# AlGa3Sb2As2 (Pmm2): locating a target volume per atom as a function of biaxial strain in the (100) plane

This search addresses the biaxial strain in the (100) plane at which AlGa3Sb2As2 (Pmm2) attains a volume per atom of 26.17 Å³ (tolerance 0.06 Å³), using VASP at the r2SCAN level. The search was confined to the discrete settings 0, +1, +2 and +3 %.

The first run, at 0 %, gives 25.81 Å³.

Because stretching a crystal usually gives it more volume and the current value was too low, +1 % was chosen for the next run, giving 26.19 Å³.

The tolerance is therefore satisfied, and the search was completed after two runs.

An interpolated setting of about +0.95 % is obtained for a value of exactly 26.17 Å³.